### A target substitution energy among point defects in crystals that contain iridium

Target: a substitution energy of 1.323 eV, within 0.060 eV, among 9 point defects in crystals that contain iridium. Candidates are computed one by one using SevenNet-l3i5 in SevenNet 0.13.0.

Each candidate's distance to the site's neighbours, from earlier calculations:

\begin{tabular}{lrrr}
\hline
candidate & crystal structure & defect & mean distance to neighbours (Å) \\
\hline
Al2Ir & P4/mmm & Fe-doped, cell of 24 atoms & 2.6521 \\
PtIr7 & C2/m & Ga-doped, cell of 32 atoms & 2.7554 \\
AuIrMo6 & Pm-3 & In-doped, cell of 32 atoms & 2.8606 \\
Al6Ni2IrRu3 & P4mm & Cu-doped, cell of 24 atoms & 2.6079 \\
IrRu & R-3m & Pt-doped, cell of 32 atoms & 2.7323 \\
PtIrO4 & Cmmm & Cl-doped, cell of 24 atoms & 2.1867 \\
VIr3 & Cu3Au type & Ru-doped, cell of 32 atoms & 2.7077 \\
AlCuIr & Pmmm & Ag-doped, cell of 24 atoms & 2.8914 \\
CrIr3 & Cu3Au type & Mo-doped, cell of 32 atoms & 2.7441 \\
\hline
\end{tabular}

The choice is guided by earlier results for point defects in crystals that contain iridium: where the distance to the site's neighbours is larger, the substitution energy is mostly lower. Starting with Ru-doped VIr3, the substitution energy comes out as 0.321 eV. Since the value is too low, we pick Cu-doped Al6Ni2IrRu3 with its smaller distance to the site's neighbours (2.6079 Å) and obtain 0.770 eV. Too low. Next is Cl-doped PtIrO4, with the smaller distance to the site's neighbours of 2.1867 Å, giving 2.559 eV. After three runs, the search stops without a find. Going by the results and the search rule, the distance to the site's neighbours should be between 2.1867 Å and 2.6079 Å, and none of the remaining candidates has a value in that range. The closest was Cu-doped Al6Ni2IrRu3, with 0.770 eV.